# Finding the pressure that gives ScInN2 (R-3m) a wanted change in volume per atom

Our aim is to tune the pressure until the change in volume per atom of ScInN2 (R-3m) equals -1.0 % within 0.1 %, with every step computed using r2SCAN in the unnamed plane-wave code. The calculations, however, can only be carried out at 2, 4, 6 and 8 GPa, and at no other settings.

The first run, at 6 GPa, gives -2.8 %. This is too low, and a single run does not tell us which way to move, so a second run is made at 8 GPa. It gives -3.6 %. The linear estimate based on the two most recent runs is about 1.5 GPa. Since 2 GPa is the nearest setting available, we calculate there and find -1.0 %. The result is close enough to the target value of -1.0 % to fall within the tolerance, and the search is complete after three runs.